# Searching crystals that contain mercury for a crystal with the wanted maximum zone-centre phonon frequency without LO shift

Among 14 crystals that contain mercury, I look for one with a maximum zone-centre phonon frequency without LO shift of 135.31 cm⁻¹, within 4.00 cm⁻¹, calculating one candidate at a time with PBE+D3 in CP2K. Here is the known mean atomic mass of every candidate.

| candidate | structure | mean atomic mass (u) |
|---|---|---|
| Hg3SeS2 | C2 | 124 |
| HgPbTe2 | P3m1 | 166 |
| Hg2TeS | P3m1 | 140 |
| CdHgBr4 | P-4m2 | 105 |
| HgTe | wurtzite | 164 |
| CdHgTeSe | R3m | 130 |
| HgS | zinc blende | 116 |
| HgCdSe2 | P3m1 | 118 |
| HgPbS2 | R3m | 118 |
| Zn3HgTe4 | P3m1 | 113 |
| HgPbSe2 | R3m | 141 |
| ZnHg2Te3 | I-4m2 | 142 |
| HgSe | zinc blende | 140 |
| CdHgI4 | P-4m2 | 137 |

The choice follows a trend from earlier results for crystals that contain mercury: a higher mean atomic mass mostly comes with a lower maximum zone-centre phonon frequency without LO shift.

1. My first calculation is for HgCdSe2 and gives 181.32 cm⁻¹.
2. The value is too high. Next is CdHgI4, with a higher mean atomic mass of 137 u, and it gives 163.98 cm⁻¹.
3. That is too high, so I take a crystal with a higher mean atomic mass next: ZnHg2Te3, whose mean atomic mass is 142 u. It gives 171.44 cm⁻¹.
4. With ZnHg2Te3, the result gets worse instead of better, so the mean atomic mass does not settle everything. Since the result lies above the target, I pick HgTe, whose mean atomic mass is higher at 164 u. It gives 136.22 cm⁻¹.

It falls within the tolerance, so this crystal is the one, found after four runs.